Screening crystals with the fluorite structure for a target lattice parameter a

The aim is to identify, among 10 crystals with the fluorite structure, a crystal whose lattice parameter a is 5.77 Å within 0.07 Å. Candidates are calculated sequentially with r2SCAN, using the unnamed code.

For each candidate, the mean atomic mass is known in advance. The values are as follows.

| candidate | mean atomic mass (u) |
|---|---|
| MoH2 | 32.66 |
| GaIn2 | 99.79 |
| PdSi2 | 54.20 |
| SiO2 | 20.03 |
| NiCu2 | 61.93 |
| ZrCl2 | 54.04 |
| LuH2 | 59.00 |
| YH2 | 30.31 |
| LaN2 | 55.64 |
| ZrS2 | 51.78 |

The selection relies on a trend seen in earlier results for crystals with the fluorite structure: a higher mean atomic mass mostly accompanies a larger lattice parameter a.

The search begins with SiO2, which gives 4.53 Å. The result is too low. The next candidate therefore has a higher mean atomic mass: PdSi2, at 54.20 u, which gives 5.77 Å. This lies within the tolerance, which identifies this crystal as the one sought.